The aim was to find, among 12 crystals of three elements, one whose volume per atom is 10.701 Å³ to within 0.600 Å³. I used SevenNet-0 in SevenNet 0.13.0 and calculated one candidate at a time.

The mean atomic mass of each candidate is already known and is listed below.

| candidate | structure | mean atomic mass (u) |
|---|---|---|
| TiNbRu2 | P4/mmm | 85.73 |
| NbV3O8 | P2/m | 31.14 |
| LiFe6P4 | P-6m2 | 42.36 |
| Pb2TeO | R-3m | 139.50 |
| Ag6AuPd | P4/mmm | 118.83 |
| ZrNF | half-Heusler | 41.41 |
| MnNiSb | I-4m2 | 78.46 |
| SnPb3Se4 | P4/mmm | 132.02 |
| BaSrO4 | C2/m | 48.16 |
| Al4AsP3 | Cm | 34.47 |
| LiPd2Bi | P4/mmm | 107.19 |
| HfAl8Co4 | I4/mmm | 48.47 |

For crystals of three elements, earlier results indicate that a higher mean atomic mass mostly goes with a larger volume per atom, and I chose the candidates with this in mind.

The first candidate is LiPd2Bi, and its volume per atom comes out as 17.794 Å³. Too high, so I looked for a lower mean atomic mass and took HfAl8Co4 (48.47 u). The result is 13.793 Å³. That is too high, so I turned next to a crystal with a lower mean atomic mass: NbV3O8, whose mean atomic mass is 31.14 u. It gives 10.992 Å³. This crystal meets the target of 10.701 Å³, and I ended the search here.